# Which biaxial strain in the (001) plane brings Ti2Nb3VN6 (Cm) to the set volume per atom

This search looks for the biaxial strain in the (001) plane that brings the volume per atom of Ti2Nb3VN6 (Cm) to 9.877 Å³, within 0.020 Å³, using PBE in the unnamed code. Runs are possible only at -3, -2, -1 and 0 %.

First run at 0 % gives 10.121 Å³. Stretching a crystal usually gives it more volume. With the current value too high, that points to −2 %, which gives 9.873 Å³. The search ends with this run, as the result lies within the tolerance.